Finding the pressure at which Ga4TeSe3 (P3m1) reaches a target density

At which pressure does the density of Ga4TeSe3 (P3m1) come to 5.598 g/cm³, within 0.030 g/cm³? This was determined from PET-OMat-S+D3(BJ) calculations in UPET. Only the settings 0, 1, 2, 3 and 4 GPa are accessible in the present set of runs.

At 0 GPa, the initial calculation yields 5.168 g/cm³. At this stage the result was too low. It is known that pressure raises the density, so 1 GPa was chosen next, giving 5.333 g/cm³. At 3 GPa, the setting closest to the linear estimate of 2.6 GPa, the result is 5.594 g/cm³. With 5.594 g/cm³ at 3 GPa, the search ends after three runs.

In the following table, the runs are collected in the order in which they were carried out.

| pressure (GPa) | density (g/cm³) |
|---|---|
| 0 | 5.168 |
| 1 | 5.333 |
| 3 | 5.594 |